There are 12 crystals that contain sulfur to choose from. We want one with a minimum direct gap of 1.6 eV, give or take 0.1 eV. Each candidate is calculated in turn with PBEsol in the unnamed plane-wave code. The table below gives the mean atomic mass of each candidate, which is known in advance.

```
candidate     structure  mean atomic mass (u)
MoS2       2H-MoS2 type                  53.4
FeS2               Pa-3                  40.0
HfS2             rutile                  80.9
SnS2          CdI2 type                  60.9
AgRhS2O8           C2/m                  33.6
BeS         zinc blende                  20.5
NaRhS2O8           C2/m                  26.5
MoS2           P6_3/mmc                  53.4
K2S        antifluorite                  36.8
BeS              P4/nmm                  20.5
Ga2S3                Cc                  47.1
MgS           rock salt                  28.2
```

Among crystals that contain sulfur, a higher mean atomic mass mostly goes with a smaller minimum direct gap, according to earlier results. The search uses this to pick the next candidate.

1. First up is K2S, with a minimum direct gap of 2.6 eV.
2. To bring the value down, we need a higher mean atomic mass. Ga2S3 has 47.1 u and gives 1.8 eV.
3. The result is above the target. We turn to a crystal with a higher mean atomic mass: MoS2 (2H-MoS2 type), at 53.4 u. Its result is 1.8 eV.
4. Too high. SnS2 has a higher mean atomic mass, namely 60.9 u, so it comes next. It gives 1.6 eV.

The result is within the tolerance of the target value. This crystal is the answer.